## ZnCdSeS (Pmm2): density against biaxial strain in the (100) plane

At which biaxial strain in the (100) plane does ZnCdSeS (Pmm2) have a density of 4.828 g/cm³, within 0.007 g/cm³? To be answered by MACE-MPA-0 calculations in MACE. Runs are available only at 0, +0.75, +1.5 and +2.25 %.

Initial setting +2.25 %, result 4.691 g/cm³. The result is too low, and stretching a crystal usually lowers its density. That points to +0.75 %, which was run next and gives 4.782 g/cm³. Estimate by straight line: -0.01 %. Next run at 0 %: 4.827 g/cm³. The result is close enough to 4.828 g/cm³. Search ends.

Summary of all runs above, oldest first:

| strain (%) | density (g/cm³) |
|---|---|
| 2.25 | 4.691 |
| 0.75 | 4.782 |
| 0 | 4.827 |